The goal is the thickness of a film with (110) faces at which HgZnTe2 (I-42d) has a minimum direct gap of 1.98 eV, to within 0.02 eV. Each run uses HSE12s in the unnamed code. The geometries come from an earlier relaxation with HSE06. Calculations can be done for 6.7, 8.9, 11.1 and 13.4 Å and for no other setting.

The first setting tried is 8.9 Å. It yields 1.92 eV. This is too low. With a single run the direction is unknown, so we test 6.7 Å and get 1.99 eV. The target is 1.98 eV, and this result lies within the tolerance. We stop here.